# Finding the share of Ca replaced by Pb at which CaF2 (fluorite) reaches the wanted longitudinal speed of sound

You want to know what share of Ca replaced by Pb brings the longitudinal speed of sound of CaF2 (fluorite) to 4.6 km/s, give or take 0.2 km/s. I find out with PBEsol in VASP 6.6.1. I can run the calculations at 0, 25, 50, 75 and 100 % and at no other settings.

The first run, at 25 %, gives 5.3 km/s. The value is too high. With only one run I cannot tell the direction, so I try 0 % next and get 6.7 km/s. The last step goes the wrong way, so I try 50 %, on the other side. It gives 4.6 km/s. This lies within the tolerance, so I stop the search.